The question is at which biaxial strain in its plane the electron affinity of Sb2Te2S (single layer) reaches 4.35 eV, within 0.03 eV. Calculations with PBE in VASP answer it. Runs are available only at -2.4, -1.2, 0, +1.2 and +2.4 %.

The first setting is 0 %. It gives 4.42 eV.

This is above the target. A second run, at -1.2 %, is needed to find the direction. It gives 4.29 eV.

No setting meets the target of 4.35 eV. It lies between the results for -1.2 % and 0 %, which are neighbours. Both miss the tolerance. The nearest result is 4.29 eV, from -1.2 %. Linear interpolation puts the target at about -0.6 %.